The task is to pick, from 11 crystals of two elements, a crystal whose density is 4.0 g/cm³, within 0.2 g/cm³. The density is computed with PBEsol in the unnamed plane-wave code, one candidate after another.

The mean atomic mass is already known for every candidate, as listed below.

| candidate | structure | mean atomic mass (u) |
|---|---|---|
| GeSe | GeS type | 75.8 |
| LaRe | CsCl type | 162.6 |
| FeSi | CsCl type | 42.0 |
| CuO | P4_2/mmc | 39.8 |
| MoS2 | R-3m | 53.4 |
| Al2O3 | corundum | 20.4 |
| ReP | zinc blende | 108.6 |
| Al2Cu | I4/mcm | 39.2 |
| KI | NiAs type | 83.0 |
| BAs | P4_2/mnm | 42.9 |
| AuSb2 | Pa-3 | 146.8 |

In crystals of two elements, the mean atomic mass and density have tended to move together in earlier results: a higher mean atomic mass mostly means a higher density. That guides the search. The first candidate is AuSb2, with a density of 9.8 g/cm³. The value is above the target. A crystal with a lower mean atomic mass is needed, so I took MoS2 (mean atomic mass of 53.4 u), and it gives 5.2 g/cm³. From a straight line through the two most recent results, the target should sit at a mean atomic mass of about 29.0 u. The best match left is Al2O3 at 20.4 u, giving 4.0 g/cm³. So this is the one, and the search ends after three runs.